## Screening crystals of space group C2 that contain sulfur by formation energy

The task is to find which of 8 crystals of space group C2 that contain sulfur has a formation energy of -0.29 eV/atom, to within 0.02 eV/atom. Calculations with LDA in GPAW give the formation energy of one candidate at a time. The known mean atomic mass of the candidates is collected in the following table.

```
candidate   mean atomic mass (u)
Al2Cu2Se3S                    56
Ga2Cu2Se3S                    67
SiGeSe2S2                     54
Li2In2Se3S                    64
In2Ag2Se3S                    89
SnPbSeS                      109
In2Cu2Se3S                    78
Tl2Cu2Se3S                   101
```

Earlier results indicate that, within crystals of space group C2 that contain sulfur, the formation energy is mostly higher where the mean atomic mass is higher. This trend guides the selection.

The first candidate is Al2Cu2Se3S, and its formation energy is -0.70 eV/atom. Since the value is too low, the search moves to Tl2Cu2Se3S, whose mean atomic mass is higher at 101 u. Its result is -0.24 eV/atom. The value lies above the target, and In2Ag2Se3S, with a lower mean atomic mass of 89 u, comes next. The calculation yields -0.39 eV/atom. The search finds no crystal that meets the target. Its rule and the data collected so far limit the mean atomic mass of the wanted crystal to the range from 89 u to 101 u, but the list of untried candidates contains none in that range. Tl2Cu2Se3S gives the nearest value, -0.24 eV/atom.